From 8 crystals of the CsCl type, a crystal with an elastic constant C44 of 126 GPa, within 5 GPa, was sought. Each candidate was calculated individually with r2SCAN+rVV10 in VASP. The mean nearest-neighbour distance of each candidate, known from earlier calculations, is listed below.

```
candidate	mean nearest-neighbour distance (Å)
CsAu	3.6429
AlCo	2.4386
AlRu	2.5804
AlRh	2.5764
RbAu	3.4992
ZrCu	2.8094
AlIr	2.5891
AlNi	2.4743
```

The choice was guided by earlier results for crystals of the CsCl type, in which a larger mean nearest-neighbour distance mostly went with a lower elastic constant C44.

Starting with CsAu, we obtained 12 GPa. The next candidate, ZrCu, was chosen for its smaller mean nearest-neighbour distance of 2.8094 Å, because the previous value was too low. It gave 43 GPa. As the last result was too low, the search moved to a smaller mean nearest-neighbour distance and took AlNi (2.4743 Å), giving 138 GPa. From the last two results, a straight line indicated a mean nearest-neighbour distance of about 2.5166 Å. Of the crystals not yet calculated, AlRh (2.5764 Å) was closest and gave 125 GPa. This matched the target of 126 GPa within the tolerance, so this crystal was the one being looked for.